Which of these 9 crystals of space group P6_3/mmc has a band gap of 4.369 eV, within 0.200 eV? We find out by calculating one candidate after another with HSE06 in VASP 6.6.1. Before these calculations, the structures had been relaxed with PBEsol. Known beforehand, the mean atomic mass of the candidates:

| candidate | mean atomic mass (u) |
|---|---|
| KLiS2 | 27.54 |
| BaVS3 | 56.89 |
| NaH | 12.00 |
| Li2MgPb | 61.35 |
| Na3N | 20.74 |
| ScInO3 | 41.55 |
| ZrBeSi | 42.77 |
| Ba3AgN | 106.77 |
| YCuO2 | 46.11 |

Earlier results on crystals of space group P6_3/mmc link the two properties. Where the mean atomic mass is higher, the band gap is mostly smaller, and this guides which candidate to try. First candidate: ZrBeSi. Its band gap comes out at 0.000 eV. Below target. Next is NaH, with a lower mean atomic mass of 12.00 u. Result: 4.294 eV. So this is the crystal we were looking for.